The mean nearest-neighbour distance of MnHg2S3 (I-4m2) should come to 2.453 Å, within 0.001 Å. The question is which biaxial strain in the (100) plane achieves this. Runs with PBEsol in the unnamed plane-wave code are used to find out. Settings are fixed in advance. They are 0, +0.5, +1 and +1.5 %, and runs are possible at these only.

At +1 %, the first calculation gives 2.449 Å.

So far the result is too low. Since stretching a crystal usually moves its atoms apart, the search moves to +1.5 %. That run gives 2.453 Å. This is within the tolerance. The search ends.